At what strain along [100] under uniaxial stress does the minimum direct gap of SrTiO3 (I4/mcm) reach 2.25 eV, within 0.01 eV? Calculations with r2SCAN+D3(BJ) in the unnamed code were used to find out. Be aware that the structures were not relaxed with the same method. The relaxation was done earlier with r2SCAN. Calculations are available only at the following settings: -1, 0, +1 and +2 %.

At 0 %, the starting point, the result is 2.31 eV. Too high so far, and one point is not enough to choose a direction. The second run, at −1 %, gives 2.32 eV. That step took the value the wrong way. A run on the other side, at +1 %, yields 2.25 eV. The search is finished: the result lies within the tolerance, reached in three runs.

Each run discussed above appears in the table below, in the order it was performed.

```
strain (%)  minimum direct gap (eV)
0                              2.31
−1                             2.32
1                              2.25
```